Locating the biaxial strain in the (001) plane that yields a desired mean nearest-neighbour distance for YGa5Co (P4/mmm)

At which biaxial strain in the (001) plane does the mean nearest-neighbour distance of YGa5Co (P4/mmm) reach 2.663 Å, within 0.003 Å? We answer this with PBE calculations in GPAW. Runs can be carried out only at 0, +1.5, +3 and +4.5 %, with no intermediate settings.

The search begins at 0 %, with a result of 2.626 Å.

+3 % is chosen next because the value is too low and stretching a crystal usually moves its atoms apart. This run gives 2.665 Å.

The result is close enough to the target of 2.663 Å, so no further runs are needed.

Between the runs, the exact value of 2.663 Å corresponds to about +2.85 %.